## Worked exercise: screening crystals that contain molybdenum for a given Young's modulus

The target was a Young's modulus of 339 GPa, with a tolerance of 10 GPa, and the candidates were 10 crystals that contain molybdenum. Each run used HSE06 in the unnamed code and covered a single candidate.

The formation energy of each candidate was already known from earlier calculations and is listed below.

| candidate | structure | formation energy (eV/atom) |
|---|---|---|
| VMo7 | P4/mmm | −0.064 |
| NbWMo2 | F-43m | −0.067 |
| Al10WMo | P312 | −0.230 |
| MoP2 | Cmc2_1 | −0.617 |
| VNi4Mo | Pmmm | −0.035 |
| TaW2Mo3 | P4/mmm | −0.114 |
| NbVMo2 | P4/mmm | −0.092 |
| NbMo3 | Fm-3m | −0.092 |
| TaMo2N3 | R32 | −0.601 |
| Ti3MoN4 | P-6m2 | −1.308 |

Among crystals that contain molybdenum, earlier results showed that the Young's modulus was mostly lower where the formation energy was higher. The search followed this trend.

1. The first candidate was TaW2Mo3, whose Young's modulus came out as 360 GPa.
2. The last value exceeded the target, so VMo7, with its higher formation energy of −0.064 eV/atom, was calculated next, giving 342 GPa.

The value was close enough to 339 GPa, and the search stopped with this crystal.